The search covers 12 films that contain beryllium. The target is a minimum direct gap of 4.6 eV with a tolerance of 0.2 eV, and each candidate is calculated singly with r2SCAN in VASP.

The starting point is the mean nearest-neighbour distance of each candidate, taken from earlier calculations. The table lists them.

| candidate | crystal structure | film | mean nearest-neighbour distance (Å) |
|---|---|---|---|
| ZnBeHgTe3(010) | Cm | 6.4 Å | 2.5147 |
| Zn2BeS3(11-20) | P3m1 | 3.7 Å | 2.1279 |
| BeSe(110) | zinc blende | 9.1 Å | 2.1907 |
| BeSiAs2(110) | I-42d | 11.3 Å | 2.2627 |
| CaBe2As2(11-20) | P-3m1 | 7.7 Å | 2.3683 |
| Zn2BeSeS2(11-20) | P3m1 | 7.5 Å | 2.1982 |
| ZnBeCdSe3(11-20) | P3m1 | 4.0 Å | 2.2993 |
| BeS(10-10) | wurtzite | 17.7 Å | 2.0735 |
| MgBe2As2(11-20) | P-3m1 | 15.1 Å | 2.3497 |
| BeF2(0001) | P3_121 | 10.4 Å | 1.5068 |
| Be4CdSe2S3(11-20) | R3m | 3.6 Å | 2.0772 |
| BeO(001) | P4_2/mnm | 8.1 Å | 1.5711 |

Earlier results for films that contain beryllium show that the mean nearest-neighbour distance and the minimum direct gap mostly move in opposite directions. This trend guides the choice of candidates.

The first candidate is CaBe2As2(11-20). Its minimum direct gap comes out as 2.2 eV. This result is too low. A crystal with a smaller mean nearest-neighbour distance is taken next. This is BeS(10-10), with a mean nearest-neighbour distance of 2.0735 Å, and it gives 4.6 eV. With this result the sought crystal is found. The search is complete.